Finding the biaxial strain in the (001) plane at which La3Si2 (P4/mbm) reaches a given volume per atom

The target is a volume per atom of 27.41 Å³ for La3Si2 (P4/mbm), within 0.03 Å³, and the setting to find is the biaxial strain in the (001) plane. The runs used SevenNet-l3i5 in SevenNet 0.13.0. The available settings for runs are -2.4, -1.6, -0.8 and 0 %, and no others.

Starting at 0 % gives 27.96 Å³. The value so far is too high. Since stretching a crystal usually gives it more volume, the next run was -1.6 %, which gave 27.59 Å³. From a straight line through the last two points, the target falls at about -2.38 %. At -2.4 %, the nearest setting, the result is 27.39 Å³. That is close enough to 27.41 Å³, so no further runs are needed.